For SiS2 (I-42d), the lattice parameter c is to be brought to 9.0534 Å, within 0.0600 Å, by choice of share of S replaced by Te. Each run is a calculation with PBE in VASP. The set of settings for which results can be obtained is limited to 0, 25, 50, 75 and 100 %.

A first calculation at 50 % returns 9.4892 Å.

The value is too high, and the direction is not yet known. A second run at 100 % gives 10.0042 Å.

A line through the last two points meets the target at about 8 %. The run at 0 %, the nearest setting, yields 8.7179 Å.

The linear estimate from the last two runs is about 26 %. The next run is at the nearest setting, 25 %, and gives 9.0421 Å.

The deviation from the target 9.0534 Å is within the tolerance. The search ends here.